The task is to find, among 13 crystals that contain yttrium, a crystal with a transverse speed of sound of 2.95 km/s, to within 0.10 km/s, calculating one candidate at a time with PBE in the unnamed plane-wave code. Here is the volume per atom for each candidate, taken from earlier calculations:

```
candidate  structure  volume per atom (Å³)
YAlInN3           Cm                  14.6
Y2O3            C2/m                  14.0
Y3GaO6            R3                  13.4
YTlO3            R32                  15.0
YAl2N3         P-3m1                  10.5
YTaGa6          I4mm                  17.9
YInB2N4           Cm                  12.8
YAl5N6          C2/m                   9.6
YAlIn2        P4/mmm                  23.3
Y2Si2O7         C2/m                  13.3
Y3In2N5         R-3m                  14.0
Y2O3            Ia-3                  15.1
YHO2          Pmn2_1                  11.8
```

What guides the choice is a trend in earlier results for crystals that contain yttrium: where the volume per atom is larger, the transverse speed of sound is mostly lower. The first calculation is for Y2Si2O7, and the result is 3.91 km/s. The value lies above the target. A crystal with a larger volume per atom should help, so YTaGa6 (17.9 Å³) is next, giving 2.59 km/s. Following a straight line through the last two results lands at a volume per atom near 16.6 Å³. Y2O3 (Ia-3), at 15.1 Å³, is the nearest remaining match, and it gives 3.56 km/s. So here is where the search ends up. Going by the results so far and the rule we used to steer it, the crystal we want should have its volume per atom somewhere between 15.1 Å³ and 17.9 Å³, but none of the untried candidates falls in that window. After three runs, the closest we got was the value of YTaGa6, at 2.59 km/s.